The task is to determine the strain along [100] under uniaxial stress that brings the minimum direct gap of SrTiO3 (I4/mcm) to 1.947 eV, allowing a deviation of 0.004 eV. Each run is an optB88-vdW calculation in CP2K. These calculations start from structures relaxed with r2SCAN. Consider only -1, 0, +1 and +2 %, since runs at any other setting are not possible here.

Start with 0 %. The result is 1.937 eV. The value is below the target, and a single point gives no direction. We therefore try +2 %, which gives 1.823 eV. Since the step increased the distance to the target, the next setting is -1 %, on the opposite side. It yields 1.946 eV. The result is within the tolerance of the target value, so no further run is needed. The search took three runs.

All runs are tabulated below in the order performed.

| strain (%) | minimum direct gap (eV) |
|---|---|
| 0 | 1.937 |
| 2 | 1.823 |
| -1 | 1.946 |